At which biaxial strain in the (010) plane does the strain normal to the plane of Si4Sn (Cm) come to -0.828 %, within 0.080 %? This question is addressed by MACE-MPA-0 calculations performed with MACE. The settings considered here are limited to -1, -0.5, +0.5 and +1 %.

The search begins at -0.5 %, where the value is 0.411 %.

The present value is too high. Because a crystal that is stretched in a plane usually gets thinner across it, the appropriate next setting is +1 %, and this yields -0.774 %.

With -0.774 % at +1 %, the target is met after two runs.